# Finding the biaxial strain in the (0001) plane at which NaTlO (P6_3mc) reaches a target minimum direct gap

Which biaxial strain in the (0001) plane gives NaTlO (P6_3mc) a minimum direct gap of 1.92 eV, allowing 0.01 eV? The answer comes from calculations with r2SCAN, run in VASP. Runs can only be done at -0.5, 0, +0.5 and +1 %. Nothing in between is available.

A first run at +0.5 % gives a value of 1.95 eV. Too high so far, and one run alone gives no direction. At -0.5 %, the second run yields 2.02 eV. A straight line through the last two runs reaches the target at about +0.93 %. The nearest available setting is +1 %, which gives 1.92 eV. This meets the tolerance, which ends the search after three runs.

Each run described in this section is given in the table, ordered by when it was made.

\begin{tabular}{lr}
\hline
strain (\%) & minimum direct gap (eV) \\
\hline
0.5 & 1.95 \\
-0.5 & 2.02 \\
1 & 1.92 \\
\hline
\end{tabular}